### Finding the biaxial strain in the (0001) plane at which Cd3HgSe2S2 (P3m1) reaches a given maximum zone-centre phonon frequency without LO shift

The target is a maximum zone-centre phonon frequency without LO shift of 352.8 cm⁻¹ for Cd3HgSe2S2 (P3m1), within 0.7 cm⁻¹, and the setting to find is the biaxial strain in the (0001) plane. The runs used Stillinger-Weber in LAMMPS. Settings other than 0, +1, +2 and +3 % cannot be run.

Run one, at 0 %: 357.1 cm⁻¹.

With the first run at the limit of the range giving a value that was too high, every remaining setting lies on one side of it. Next in line was +2 %, which gave 348.5 cm⁻¹.

A linear estimate through the last two runs gives about +1.0 %. +1 % is the nearest setting there, with 352.9 cm⁻¹.

That is within the tolerance of the target, so the search ends here.